I looked for a crystal among 13 crystals of space group P2_1/c with a band gap of 1.18 eV, within 0.10 eV, calculating the band gap for one candidate at a time with PBE in VASP. Before these calculations, I relaxed all structures with PBEsol.

The mean atomic mass of each candidate is already known and is listed in the following table.

| candidate | mean atomic mass (u) |
|---|---|
| BaGa2As2 | 85 |
| La2ScInO6 | 53 |
| CoCuTe4 | 105 |
| Sr2ZnWO6 | 52 |
| ZrTiPb2O6 | 65 |
| WO3 | 58 |
| PdSeS | 72 |
| ZrHfSi2 | 81 |
| PdPtTe4 | 135 |
| ZrSe2 | 83 |
| LiNbO3 | 30 |
| IrCS4 | 55 |
| WO2 | 72 |

I picked the next candidate using a trend seen in earlier results for crystals of space group P2_1/c, where those with a higher mean atomic mass mostly have a smaller band gap. The first candidate is La2ScInO6, whose band gap comes out as 4.28 eV. To bring the result down, I turned to CoCuTe4, which has a higher mean atomic mass of 105 u. Its result is 0.00 eV. The last two results, joined by a straight line, point to a mean atomic mass of about 91 u. Among those left, BaGa2As2 is closest, at 85 u. It yields 1.23 eV. This crystal is therefore the one I was looking for.